## Finding the pressure that gives Mg2SiGeN4 (Pc) a chosen lattice parameter b

At what pressure does the lattice parameter b of Mg2SiGeN4 (Pc) come to 5.285 Å, give or take 0.005 Å? This search answers the question with PBEsol calculations run in VASP 6.6.1. Runs are available at 0, 2.5, 5 and 10 GPa and at no other settings.

The search opens with a run at 0 GPa, which gives 5.387 Å.
The value obtained so far is too high. Since pressure usually shortens the lattice parameters, the next run uses 2.5 GPa, which gives 5.359 Å.
Drawing a straight line through the last two points puts the target near 9.1 GPa. We run the closest available setting, 10 GPa, and obtain 5.285 Å.
With this result inside the tolerance, we stop after three runs.